This search looks among 12 crystals that contain silicon for one with an effective electron mass of 0.578 mₑ, within 0.020 mₑ. Candidates are calculated one by one with mBJ in VASP. The structures used here were relaxed with r2SCAN before these calculations were made. The table below shows the minimum direct gap for each candidate. The values come from earlier calculations.

| candidate | structure | minimum direct gap (eV) |
|---|---|---|
| HfSi2GeO8 | P-1 | 4.6 |
| Mg3CdSi2Ge2N8 | P1 | 3.9 |
| ZrSiGeO6 | P2 | 6.6 |
| SnSiO4 | P2_1 | 4.7 |
| SiGe2SnO8 | Cmmm | 3.6 |
| Si2SnO6 | C222 | 5.8 |
| SiGe2Sn3N8 | Pm | 2.2 |
| SiGe5N8 | Pm | 4.0 |
| HfSi5N8 | R-3m | 3.1 |
| MgSiO3 | P2_1/c | 7.0 |
| SiO2 | P6_222 | 8.8 |
| LiCdAgSiS4 | I-4 | 3.1 |

Among crystals that contain silicon, a larger minimum direct gap mostly goes with a larger effective electron mass. This follows from earlier results and guides the search.

We start with MgSiO3, which gives 0.494 mₑ.

Too low. A crystal with a larger minimum direct gap is next. SiO2 has 8.8 eV and gives 0.575 mₑ.

This matches the target of 0.578 mₑ. The search stops with this crystal.